# Matching a wanted effective hole mass across crystals that contain silicon

Using VASP with PBEsol, the workflow calculates the effective hole mass of 15 crystals that contain silicon one by one until it finds a value of 2.433 mₑ, within 0.080 mₑ. Structural relaxation was carried out earlier with PBE, and the relaxed structures served as input for these calculations.

For each candidate, the minimum direct gap is known from previous calculations. The values are as follows.

| candidate | minimum direct gap (eV) |
|---|---|
| TiSiO4 (Pmn2_1) | 1.60 |
| HfSi2SnO8 (I-4m2) | 2.53 |
| Mg2SiSnN4 (I-4) | 2.27 |
| Zn2SiSnO6 (R3) | 1.78 |
| Zr2HfSiO8 (I-4) | 4.13 |
| MgZnSi2O6 (R3) | 4.36 |
| HfSi5C6 (P3m1) | 1.24 |
| HgSiO3 (C2/m) | 0.45 |
| Hf2SiN4 (Cc) | 2.38 |
| Ti3Si3N8 (P-6) | 2.04 |
| MgSiO3 (C2/m) | 4.64 |
| HfSiO4 (I4_1/amd) | 5.52 |
| Si3Ge (P3) | 0.59 |
| Lu2Si2O7 (C2/m) | 4.58 |
| SiGeO4 (C222_1) | 3.98 |

The choice is guided by earlier results for crystals that contain silicon, where the effective hole mass is mostly larger when the minimum direct gap is larger.

Beginning with Mg2SiSnN4, the workflow obtains an effective hole mass of 1.070 mₑ. This is too low, so the next candidate should have a larger minimum direct gap. The choice is HfSiO4, whose minimum direct gap is 5.52 eV, and it gives 2.401 mₑ. This crystal is therefore the one the search was looking for, and the search ends after two runs.